Which share of Ge replaced by Si gives GeO2 (rutile) a lattice parameter c of 2.8892 Å, within 0.0100 Å? Runs with PET-OMAD-S in UPET 0.3.1 settle this. The runs are restricted to 0, 25, 50, 75 and 100 %, and no other settings are available.

A first calculation at 100 % yields 2.6806 Å. Since the first run was already at an end of the range and came out too low, all remaining settings lie on one side. 75 % is next and gives 2.7327 Å.

The step was in the correct direction yet fell short, so we move further, to 50 %, and obtain 2.7836 Å. Right direction, but not far enough. The next run, at 0 %, gives 2.8839 Å. That is close enough to the target, so we stop here.